Looking for the shear strain between [100] and [001] that puts the mean nearest-neighbour distance of HgICl (P-4m2) at 2.6651 Å to within 0.0010 Å, using PBE+D3(BJ) calculations in VASP. The available settings are limited to 0, +1.5, +3 and +4.5 %, and the answer must be sought among these.

First run at 0 %: 2.6909 Å. Since the first run already used an extreme setting and its value was too high, the search can only move one way. +1.5 % is next and gives 2.6762 Å. From a straight line through the two latest results, the target should be near +2.6 %. At +3 %, the closest option, the result is 2.6683 Å. Right direction, not far enough yet. Next is +4.5 %: 2.6610 Å. This search ends without a match. The target, 2.6651 Å, lies between the results of the neighbouring settings +3 % and +4.5 %, and neither is close enough. +3 % comes nearest, giving 2.6683 Å. A linear estimate puts 2.6651 Å at roughly +3.7 %.

Here are all the runs from above, in the order they were made:

\begin{tabular}{lr}
\hline
strain (\%) & mean nearest-neighbour distance (Å) \\
\hline
0 & 2.6909 \\
1.5 & 2.6762 \\
3 & 2.6683 \\
4.5 & 2.6610 \\
\hline
\end{tabular}